**Searching crystals of space group P2_1/c for a chosen formation energy**

Goal: among 10 crystals of space group P2_1/c, find one whose formation energy is -0.2466 eV/atom within 0.0100 eV/atom. Method: r2SCAN+D3(BJ) calculations in VASP 6.6.1, one candidate after another.

Before choosing, we collect what is already known. Earlier calculations provide the mean nearest-neighbour distance for each candidate:

```
candidate  mean nearest-neighbour distance (Å)
P2S3                                    2.1174
ZnSnN2                                  2.0249
H3C4S                                   1.1978
Te3Cl2                                  2.5875
Se3Cl2                                  2.3016
GeSeS                                   2.2729
H4C5                                    1.1213
GeSe2                                   2.3639
P2Se3                                   2.2821
S3Cl2                                   2.0949
```

Earlier results for crystals of space group P2_1/c show that those with a larger mean nearest-neighbour distance mostly have a lower formation energy. This rule guides the choice of the next candidate.

Candidate 1 is GeSeS, with a calculated formation energy of -0.3717 eV/atom.

Too low. Following the rule of thumb, we pick ZnSnN2, with a smaller mean nearest-neighbour distance of 2.0249 Å. The result is -0.0900 eV/atom.

Linear estimate from the last two results: mean nearest-neighbour distance about 2.1628 Å. The nearest remaining candidate, P2S3 at 2.1174 Å, gives -0.2503 eV/atom.

The value is within the tolerance. This crystal is therefore the one sought, and the search ends after three runs.